Finding the biaxial strain in the (001) plane at which ZrHfO4 (P-4m2) reaches a set minimum direct gap

We look for the biaxial strain in the (001) plane that brings the minimum direct gap of ZrHfO4 (P-4m2) to 3.814 eV, within 0.030 eV, calculating each setting with WC in SIESTA. The settings available for the runs are -2, -1, 0, +1 and +2 %, and no others.

The first run, at 0 %, gives 4.234 eV.

That is too high. One run does not show which way to go, so a second run follows at −2 %. It gives 4.356 eV.

The value moved away from the target, so we turn around and try +2 %. The result is 3.810 eV.

This is within the tolerance, so the search ends here.

If exactly 3.814 eV were needed, interpolation between the runs points to about +1.98 %.